This entry documents a search for the biaxial strain in the (001) plane at which Pt4PbBi2Sb (Pmm2) attains a volume per atom of 22.785 Å³ (tolerance 0.030 Å³), using SevenNet-l3i5 in SevenNet. The search is restricted to the computed settings, namely -1.5, 0, +1.5 and +3 %.

The search begins at 0 %, where the result is 23.015 Å³. As stretching a crystal usually gives it more volume, and the value obtained so far was too high, the search continued with -1.5 %. The result was 22.767 Å³. As the result falls within the tolerance, the search is complete. By interpolation between runs, the setting for exactly 22.785 Å³ is about -1.39 %.